At which strain along [100] under uniaxial stress does the density of Re2W2Se7S (Pm) come to 8.61 g/cm³, within 0.01 g/cm³? To answer this, rVV10 calculations are run in the unnamed plane-wave code at several settings. No run can be made at settings other than 0, +1.2, +2.4 and +3.6 %.

Starting at 0 %, the calculation returns 8.77 g/cm³. Because stretching a crystal usually lowers its density, and the value so far is too high, the workflow moves to +1.2 %. This run gives 8.71 g/cm³. A straight line through the last two runs reaches the target at about +3.2 %. The nearest available setting is +3.6 %, which gives 8.61 g/cm³. The search is complete after three runs, because this value is within the tolerance.